Candidates among crystals that contain gallium for a required minimum direct gap

Among 11 crystals that contain gallium, a crystal with a minimum direct gap of 1.190 eV (tolerance 0.200 eV) is sought. Candidates are calculated one after the other with mBJ using VASP. The calculations were performed on structures previously relaxed at the PBE level.

The mean atomic mass of each candidate is already known and is listed below.

| candidate | structure | mean atomic mass (u) |
|---|---|---|
| GaIn3N4 | P-43m | 58.8 |
| Al2GaN3 | P-3m1 | 27.6 |
| NbGaSn2O6 | P4/mmm | 49.6 |
| Ga2O3 | P-3m1 | 37.5 |
| GaInSb2 | P-4m2 | 107.0 |
| LuAl2GaO6 | R3 | 39.5 |
| Al5GaN6 | P31m | 24.1 |
| GaIn3As4 | Pm | 89.2 |
| GaAlP2 | P-4m2 | 39.7 |
| Ga2InN3 | R3 | 49.4 |
| Ga3SbAs2 | P3m1 | 80.1 |

Earlier results for crystals that contain gallium show that a higher mean atomic mass mostly goes with a smaller minimum direct gap. This is used to guide the choice of candidates.

1. The first candidate is Ga3SbAs2, and its minimum direct gap comes out as 0.177 eV.
2. As the value lies below the target, GaIn3N4 is selected, having a lower mean atomic mass of 58.8 u. It gives 0.895 eV.
3. By a straight line through the last two points, the target lies near a mean atomic mass of 50.0 u. NbGaSn2O6, with 49.6 u, comes closest and gives 1.279 eV.

The target, 1.190 eV, is met by this crystal, which is therefore the one sought.